At which thickness of a film with (110) faces does the electron affinity of MgO (rock salt) reach 2.305 eV, within 0.030 eV? Calculations with HSE06@PBE in GPAW 26.7.0 answer this. Structures were relaxed beforehand with PBEsol. We can run at 4.5, 6, 7.4 and 8.9 Å and at no other setting.

At 4.5 Å, the starting value is 2.848 eV.

With the first run at an extreme setting and its value too high, the search can only continue to one side. 7.4 Å gives 2.414 eV.

Right direction, too short a step. Going on to 8.9 Å gives 2.321 eV.

This lies close enough to the target of 2.305 eV, and the search is complete after three runs.